The aim was to find the biaxial strain in the (0001) plane at which the mean nearest-neighbour distance of Zr3HfSe8 (P-3m1) reached 2.6779 Å, within 0.0005 Å. Calculations with PBE+D3(BJ) in VASP 6.6.1 were used. Runs were possible only at 0, +0.5, +1 and +1.5 %.

At 0 %, the first run gave 2.6745 Å. It is known that stretching a crystal usually moves its atoms apart. Because the current value was too low, +1 % was chosen next. It gave 2.6817 Å. A straight line through the two latest runs gave about +0.47 % for the target, so the next run was at +0.5 %, the closest available. It gave 2.6781 Å. This was close enough to 2.6779 Å to end the search. In total it took three runs.